We searched for the biaxial strain in the (001) plane that brought the volume per atom of TiNbAl2Ru4 (P4/mmm) to 14.39 Å³, to within 0.03 Å³, using r2SCAN calculations in VASP. Only a fixed set of settings was available for the simulations: -2, -1, 0, +1 and +2 %.

The search began at 0 %, which gave 14.22 Å³.

With the current value too low, the search drew on a basic fact: stretching a crystal usually gives it more volume. Following it, the next run was made at +1 % and gave 14.40 Å³. With that, the target of 14.39 Å³ was met, and the search stopped.